The question is which thickness of a hydrogen-capped film with (110) faces brings the ionisation energy of SiGe (zinc blende) to 5.03 eV, within 0.03 eV. Calculations with PBE in Quantum ESPRESSO 7.5 answer it. The available settings are 4, 9.9, 15.9 and 21.8 Å. No others can be run.

Starting at 21.8 Å yields 4.44 eV. The first setting lay at the edge of the range. The resulting value was too low. The search could only continue in one direction. It continued with 15.9 Å. The value there is 4.47 eV. The last step helped but fell short. At 9.9 Å, further along, the result is 4.55 eV. The direction was right, the step too short. So the search continues to 4 Å. The result is 5.04 eV. The result lies within the tolerance. No further runs are needed.